This entry records a search over strain along [010] under uniaxial stress for Sb2Se3 (Pnma). The target is an effective hole mass of 0.493 mₑ, within 0.010 mₑ, and each run is a PBE+D3(BJ) calculation in VASP 6.6.1. The available runs cover -3, -2, -1 and 0 % and nothing in between.

Starting at 0 %, I obtain 0.422 mₑ. My first run used a setting at one end of the available range, and the value came out too low. That left only the settings on one side. I ran -2 % next, and it gave 0.490 mₑ. That is close enough, so no further runs were needed.